The question here is at which biaxial strain in the (0001) plane the strain normal to the plane of ZrN (NiAs type) reaches -1.257 %, within 0.100 %. We answer it with PBEsol calculations in VASP 6.6.1. The available settings are limited to -3, -1.5, +1.5 and +3 %.

We start at -1.5 % and get 0.796 %. Our current value is too high, and a crystal that is stretched in a plane usually gets thinner across it. The search therefore moves to +3 %, which gives -1.219 %. The result is close enough to the target, so we are done after two runs.